To find which of 10 crystals of three elements reaches a Young's modulus of 393 GPa (within 7 GPa), I calculated candidates one after the other using PBEsol+D3(BJ) in SIESTA 5.4.2.

From calculations done before, the mean nearest-neighbour distance of each candidate is as follows:

```json
[
  {"candidate": "AlGa2As3 (P3m1)", "mean nearest-neighbour distance (Å)": 2.442},
  {"candidate": "SrMg3O4 (Pm-3m)", "mean nearest-neighbour distance (Å)": 2.272},
  {"candidate": "MgZnSe2 (P6_3mc)", "mean nearest-neighbour distance (Å)": 2.473},
  {"candidate": "GeSiC2 (P3m1)", "mean nearest-neighbour distance (Å)": 1.909},
  {"candidate": "HgCdSe2 (P-4m2)", "mean nearest-neighbour distance (Å)": 2.607},
  {"candidate": "Ga2AsP (P3m1)", "mean nearest-neighbour distance (Å)": 2.375},
  {"candidate": "LaAgF4 (R-3m)", "mean nearest-neighbour distance (Å)": 2.380},
  {"candidate": "NaLi3O2 (Pn-3m)", "mean nearest-neighbour distance (Å)": 2.107},
  {"candidate": "Zn4SeS3 (P-43m)", "mean nearest-neighbour distance (Å)": 2.337},
  {"candidate": "Al2SbAs (R3m)", "mean nearest-neighbour distance (Å)": 2.507}
]
```

To choose, I relied on what earlier results show for crystals of three elements: where the mean nearest-neighbour distance is larger, the Young's modulus is mostly lower. First up was AlGa2As3, with a result of 106 GPa. To bring the value up, I chose GeSiC2, with a smaller mean nearest-neighbour distance of 1.909 Å, and it gave 397 GPa. So the answer is GeSiC2, at 397 GPa. It took two runs.